One of 12 crystals that contain tungsten is wanted whose mean nearest-neighbour distance is 1.97 Å within 0.03 Å. The mean nearest-neighbour distance comes from r2SCAN runs in VASP 6.6.1, one crystal per run.

Already available for every candidate is its mean atomic mass:

| candidate | structure | mean atomic mass (u) |
|---|---|---|
| Ta2WB6 | R-3m | 67.8 |
| Ta2W2Si7Ge | Imm2 | 83.2 |
| TiNbW2Si4 | Pmm2 | 77.6 |
| AlWC2 | P3m1 | 58.7 |
| NbWMoC3 | P3m1 | 68.1 |
| Ta2W2Si5Ge3 | Pm | 90.7 |
| ZrW2N3 | I4/mmm | 83.5 |
| Co4CuIrWMo | Pm | 96.4 |
| NbGa2W5 | P-4m2 | 143.9 |
| WSiGe | Cmmm | 94.9 |
| TiW2CN2 | P-6m2 | 75.9 |
| AlCu2W | P4/mmm | 84.5 |

The mean atomic mass serves as a guide here, since earlier results for crystals that contain tungsten show that a higher mean atomic mass mostly comes with a larger mean nearest-neighbour distance. NbGa2W5 comes first and gives 2.57 Å. Since that is too high, WSiGe, with a lower mean atomic mass of 94.9 u, is next. Result: 2.62 Å. The result for WSiGe moved away from the target, against the rule of thumb, so the mean atomic mass is not all that matters. Since that is too high, AlWC2, with a lower mean atomic mass of 58.7 u, is next. Result: 1.98 Å. That is the crystal sought. Search complete after three runs.